The target is a mean nearest-neighbour distance of 2.0591 Å for La2LuAlO6 (C2/m), with a tolerance of 0.0010 Å. The strain along [001] under uniaxial stress is varied between runs, each calculated with PBE+D3 in CP2K. At settings other than -1.6, -0.8, 0, +0.8 and +1.6 %, no runs could be done.

The calculation at 0 % serves as a starting point and gives 2.0488 Å. It is known that stretching a crystal usually moves its atoms apart. With the current value too low, the search therefore moves to +0.8 %, where the result is 2.0539 Å. A straight line fitted through the two latest points meets the target near +1.62 %. The closest setting available, +1.6 %, yields 2.0592 Å. Since this value satisfies the tolerance, the search terminates after three runs.